We want to know at which strain along [001] under uniaxial stress the mean nearest-neighbour distance of SiGeO4 (Cmmm) comes to 1.8192 Å, allowing a deviation of 0.0005 Å. Calculations with PET-OMat-S in UPET 0.3.1 give the answer. Keep in mind that the settings are fixed in advance. Only -2, -1, 0, +1 and +2 % can be used.

A first calculation at 0 % yields 1.8229 Å. We know that stretching a crystal usually moves its atoms apart. With the current value too high, this points to -1 % as the next setting, which gives 1.8194 Å. This meets the tolerance, and the search finishes.